Finding the biaxial strain in the (001) plane that gives SnS2 (I-42d) the density we want

This example shows how to search for the biaxial strain in the (001) plane that brings the density of SnS2 (I-42d) to 3.241 g/cm³, within 0.004 g/cm³. Each run is a SevenNet-0 calculation in SevenNet. Only the following settings are available for the runs: -1.2, 0, +1.2 and +2.4 %.

A first run at +1.2 % returns 3.268 g/cm³.

So far the value is too high. Since stretching a crystal usually lowers its density, the next setting to try is +2.4 %, which gives 3.242 g/cm³. This lies within the tolerance, so the search is finished after two runs.